The share of Ru replaced by Ag is to be found at which Ru (hcp) has a lattice parameter c of 4.2218 Å, within 0.0020 Å. Calculations are done with HSE06 in the unnamed code. Runs can be performed at the following settings only: 0, 2.78, 4.17 and 6.25 %.

First, 4.17 % is tried, giving 4.2473 Å. Too high. Since one run does not show which way to go, 6.25 % is tried next and gives 4.2645 Å. The last two runs, joined by a straight line, point to about 1.1 %. At 0 %, the nearest available, 4.2217 Å is obtained. This is within the tolerance of the target, and the search ends.